B3PW91 calculations in PySCF locate the pressure that gives Te2C (P4_2/mnm) a band gap of 1.11 eV, within 0.06 eV. Before these runs, HSE06+D3 relaxes each crystal structure. The setup permits calculations at 0, 0.5, 1, 1.5 and 2 GPa and at no other settings.

The search begins at 1 GPa, which gives 1.52 eV. That lies above the target. One run cannot show which way to move, so the next run goes to 1.5 GPa and gives 1.29 eV. A linear estimate from the last two results points to roughly 1.89 GPa, so the next run goes to 2 GPa, the closest available setting, and returns 1.09 eV. That meets the target of 1.11 eV within the tolerance, and the search stops.